At which biaxial strain in the (010) plane does the minimum direct gap of Ca3AsN (Pnma) reach 0.845 eV, within 0.004 eV? Calculations with PBEsol in VASP answer this. Only the settings 0, +0.5, +1 and +1.5 % are available for calculation.

The first run, at 0 %, gives 0.801 eV. No setting lies past the first one, and that first run gives a value that is too low. The search therefore turns to the remaining side and tries +1 %, which produces 0.877 eV. A linear estimate from the last two results points to about +0.58 %. We run the closest setting, +0.5 %, and get 0.843 eV. That is within the tolerance, so the search stops here.

The table that follows brings the runs together in the order in which we performed them.

```
strain (%)  minimum direct gap (eV)
0                             0.801
1                             0.877
0.5                           0.843
```